To find a crystal among 11 crystals that contain bismuth with a formation energy of -2.243 eV/atom (within 0.080 eV/atom), I calculated candidates one at a time using MACE-MPA-0 in MACE. Here is the mean nearest-neighbour distance for each candidate, taken from earlier calculations:

| candidate | mean nearest-neighbour distance (Å) |
|---|---|
| GaInBi2Se6 (P-6m2) | 2.7089 |
| LaRuBi2O6 (R3) | 2.1650 |
| Y2Mg3Bi4 (P-43m) | 3.0219 |
| GaBiO3 (C2/m) | 1.9580 |
| SrBiO3 (P2_1/c) | 2.2519 |
| NbBiO4 (P2/c) | 2.0187 |
| Bi3As5Te6 (Pm) | 2.8349 |
| Ni4BiAs3 (Pmm2) | 2.4642 |
| GaNi2Bi (Pmn2_1) | 2.5239 |
| ScGaBi2O6 (R3) | 2.0714 |
| Li2AgBi (Cmcm) | 2.8492 |

To pick the next candidate, it helps that earlier results for crystals that contain bismuth show the formation energy mostly rising with the mean nearest-neighbour distance: a larger mean nearest-neighbour distance tends to mean a higher formation energy.

Starting with SrBiO3, the result is -2.007 eV/atom.

With the last result too high, ScGaBi2O6 follows (mean nearest-neighbour distance 2.0714 Å, which is smaller), and it gives -2.090 eV/atom.

To bring the value down, NbBiO4 is next, as its mean nearest-neighbour distance is smaller (2.0187 Å). The result is -2.240 eV/atom.

It falls within the tolerance, so the crystal has been found.